The aim is to find, among 10 crystals that contain rhodium, a crystal whose basal-plane thermal expansion coefficient at 300 K is 9.5 ×10⁻⁶/K within 0.3 ×10⁻⁶/K. We use PBEsol in VASP 6.6.1 and calculate one candidate at a time.

From earlier calculations, the candidates have the following Debye temperatures.

```
candidate  structure  elastic Debye temperature (K)
AlRh       NiAs type                          431.0
RhBi       NiAs type                          238.3
TiAlRhRu        P4mm                          498.6
NbRh          P4/mmm                          393.0
RhRu           P-3m1                          488.6
Al3Rh          P-6m2                          348.3
NiRh3          P-6m2                          425.1
RhTe       NiAs type                          253.5
LiRhO2          R-3m                          451.6
Al3PtRhRu       P4mm                          445.4
```

Earlier work on crystals that contain rhodium shows that their basal-plane thermal expansion coefficients at 300 K mostly fall as their Debye temperatures grow, so the Debye temperature of a candidate is a fair guide to its basal-plane thermal expansion coefficient at 300 K.

1. For RhRu, the first candidate, the basal-plane thermal expansion coefficient at 300 K is 6.0 ×10⁻⁶/K.
2. This is too low, so we go to a crystal with a lower Debye temperature: NbRh, whose Debye temperature is 393.0 K. It gives 9.7 ×10⁻⁶/K.

So this is the crystal that matches the target of 9.5 ×10⁻⁶/K, and the search ends.